**Screening of crystals of space group R3 for a target minimum direct gap**

The minimum direct gap of 11 crystals of space group R3 is computed candidate by candidate at the r2SCAN level in GPAW until a value of 4.27 eV within 0.10 eV is obtained. The geometries used here were obtained from an earlier relaxation with PBE.

Known values of the mean atomic mass are given for all candidates in the following table.

| candidate | mean atomic mass (u) |
|---|---|
| LiTa2AuO6 | 66.2 |
| Sc3InO6 | 34.6 |
| AlGa3O6 | 33.2 |
| LiTi2SbS6 | 41.7 |
| LiTa2AgO6 | 57.3 |
| LuGa2InO6 | 52.5 |
| LiTa2CuO6 | 52.8 |
| Sc2AlGaO6 | 28.3 |
| Sc2AlInO6 | 32.8 |
| ScAlGa2O6 | 30.7 |
| LiTaNbAgO6 | 48.5 |

Among crystals of space group R3, a smaller minimum direct gap has mostly been found together with a higher mean atomic mass in earlier work. The selection is guided accordingly.

1. LiTaNbAgO6 is calculated first and gives 2.60 eV.
2. As the result is too low, AlGa3O6 is calculated next, its mean atomic mass of 33.2 u being lower. It yields 3.86 eV.
3. The result lies below the target, and the next candidate is therefore Sc2AlGaO6, whose mean atomic mass is lower at 28.3 u. A value of 5.16 eV is obtained.
4. Linear estimation based on the last two results indicates a mean atomic mass of roughly 31.7 u. The candidate nearest to this, ScAlGa2O6 at 30.7 u, results in 4.42 eV.
5. The target is estimated at a mean atomic mass of about 31.2 u by a straight line through the last two points, and Sc2AlInO6, with 32.8 u, is the closest remaining choice. It gives 4.29 eV.

This result is within the tolerance, so this crystal was identified as the one sought.